**In search of the right biaxial strain in its plane: the density of states near the Fermi level of ReMoS4 (single layer)**

For ReMoS4 (single layer), I searched for the biaxial strain in its plane that sets its density of states near the Fermi level to 0.476 states/eV per atom, within 0.004 states/eV per atom, using PBEsol in GPAW 26.7.0. The settings available to me were limited to -1.5, -0.75, 0, +0.75 and +1.5 %.

I began with 0 %, which gives 0.497 states/eV per atom. Since the value is too high and one run cannot show the direction, I added a run at −1.5 %. It gives 0.461 states/eV per atom. Drawing a straight line through the last two results, I expect the target near −0.88 %. I ran the closest available setting, −0.75 %, and got 0.477 states/eV per atom. This is within the tolerance, so the search is over.